Calculations with LDA in FLEUR, carried out for one candidate at a time, are used to find which of 11 crystals of space group P-6m2 has a Fermi velocity of 2.58 ×10⁵ m/s within 0.20 ×10⁵ m/s. The calculations start from structures that had already been relaxed with PBEsol.

For each candidate, the mean atomic mass is available in advance:

| candidate | mean atomic mass (u) |
|---|---|
| TiCrN2 | 31.97 |
| Co3Rh | 69.93 |
| Co2SbP | 67.65 |
| Au2PdSn | 154.77 |
| HfTaN2 | 96.86 |
| AgAu2Sn | 155.13 |
| NbVC2 | 41.97 |
| Co2GeP | 55.37 |
| InAu2Sn | 156.87 |
| Co2BiP | 89.45 |
| Co2AsP | 55.94 |

Among crystals of space group P-6m2, a higher mean atomic mass has in earlier results mostly gone together with a higher Fermi velocity, and the selection follows this relation. Co2BiP is taken first and gives 4.52 ×10⁵ m/s. As the result exceeds the target, the next candidate has a lower mean atomic mass. This is NbVC2, at 41.97 u, which gives 4.33 ×10⁵ m/s. The value lies above the target. The search therefore moves to TiCrN2, with a lower mean atomic mass of 31.97 u, and obtains 2.46 ×10⁵ m/s. This crystal is therefore the one sought, and the search ends.